**Which biaxial strain in the (001) plane gives MgZn2CdTe4 (Cm) the wanted mean nearest-neighbour distance**

To find the biaxial strain in the (001) plane at which the mean nearest-neighbour distance of MgZn2CdTe4 (Cm) is 2.6654 Å, within 0.0010 Å, I ran a series of calculations with LDA in CP2K 2026.2. The settings open to us are -1.5, -0.75, 0, +0.75 and +1.5 %, and no other values can be run.

My starting point was 0 %, and the result there was 2.6545 Å.

Since the value was too low and stretching a crystal usually moves its atoms apart, the sensible next step was +1.5 %. It gave 2.6659 Å.

Since this lies within the tolerance, the search was complete after two runs.

Interpolating between the runs, exactly 2.6654 Å would be reached at about +1.434 %.